We seek the strain along [0001] under uniaxial stress at which the minimum direct gap of SiO2 (P3_121) comes to 6.142 eV, within 0.004 eV. Each run is a calculation with PBE in GPAW 26.7.0. The crystal structures had been relaxed beforehand with a different method, PBEsol. Runs are possible at -2, -1, 0, +1 and +2 % and at no other setting.

The search starts at -2 %, where the value is 6.174 eV.

With the first run at the edge of the range and its value too high, one side of the range is closed. The next run is at 0 %. Its value is 6.141 eV.

The result falls within the tolerance around the target. The search is complete after two runs.

Interpolation puts the setting for exactly 6.142 eV at about -0.06 %.